### Protocol: the biaxial strain in the (001) plane needed for a target density of MgO (rock salt)

Using the chgnet package with CHGNet 0.3.0, I determine at which biaxial strain in the (001) plane the density of MgO (rock salt) is 3.34 g/cm³, to within 0.01 g/cm³. I can run the calculations only at the following settings: 0, +1, +2 and +3 %.

I begin with a run at 0 % and obtain 3.47 g/cm³. The last run left the value too high. Given that stretching a crystal usually lowers its density, the next setting should be +2 %. With it I get 3.38 g/cm³. The linear estimate from the last two runs is about +2.9 %. The closest setting is +3 %. It gives 3.34 g/cm³. That meets the target of 3.34 g/cm³ within the tolerance, and the search ends after three runs.